A crystal with an effective electron mass of 0.342 mₑ, within 0.030 mₑ, was sought among 11 crystals of four elements. The effective electron mass was calculated for one candidate after another with LDA in SIESTA 5.4.2. Before these calculations, the structures were relaxed with PBEsol.

Listed below is the minimum direct gap of each candidate, taken from earlier calculations.

```
candidate           minimum direct gap (eV)
AlGaHgO4 (R3m)                          0.6
Si2Ge3SnN8 (Pm)                         2.3
HfZn2SnO6 (R3)                          2.8
K2TaVO6 (Amm2)                          2.3
ZnSnBi2O6 (R3)                          3.2
Zn2SiGeN4 (Pc)                          3.0
Na6AsPO8 (P23)                          3.2
Ca2ZrHfO6 (P4/mmm)                      3.6
Sc2ZnSiO6 (P2_1/c)                      4.3
YSc3GaN5 (Cm)                           1.1
Sr2TiPbO6 (I4/m)                        1.6
```

Earlier results for crystals of four elements show that those with a larger minimum direct gap mostly have a larger effective electron mass, and this was used to guide the choice of candidates. For YSc3GaN5, the first candidate, the effective electron mass came out as 0.272 mₑ. Too low a result was obtained, and the next candidate, Si2Ge3SnN8, was picked for its larger minimum direct gap of 2.3 eV. Its result is 0.325 mₑ. The target of 0.342 mₑ is met within the tolerance, so this crystal is the one that was sought.